At which pressure does the lattice parameter a of ThFe2 (cubic Laves) reach 7.39 Å, within 0.01 Å? We answer this with r2SCAN calculations in VASP 6.6.1. Our setup supports runs at 0, 3, 6, 9 and 12 GPa only.

At 0 GPa, the first calculation yields 7.47 Å. The current result is too high, and pressure usually shortens the lattice parameters. The next run therefore uses 6 GPa and yields 7.34 Å.

A linear estimate from the last two runs puts the target near 3.7 GPa. We run at 3 GPa, the closest available setting, and obtain 7.40 Å. That is within the tolerance, which ends the search after three runs.